Search among crystals of space group Cmmm for a crystal with a given bulk modulus

Which of 11 crystals of space group Cmmm has a bulk modulus of 237.6 GPa, within 6.0 GPa? I calculate the bulk modulus candidate by candidate with PET-OMat-S in UPET. From earlier calculations I already have the mean nearest-neighbour distance for every candidate:

```
candidate    mean nearest-neighbour distance (Å)
Fe7Ni                                       2.45
MnZn6                                       2.63
HfTiN                                       2.14
HfSnO4                                      2.09
Al6CoRh2Ru3                                 2.56
HfGeO4                                      1.96
TiSiO4                                      1.84
NaCoF4                                      1.97
YNbO4                                       2.05
Fe2CoSn3                                    2.63
TaNb3O8                                     2.03
```

Earlier results for crystals of space group Cmmm show that those with a larger mean nearest-neighbour distance mostly have a lower bulk modulus. I use this to guide the choice of the next candidate.

1. For the first candidate, HfGeO4, the result is 205.6 GPa.
2. Too low. The next candidate has a smaller mean nearest-neighbour distance: TiSiO4 (1.84 Å). The result is 239.7 GPa.

This is the crystal sought. The search is complete.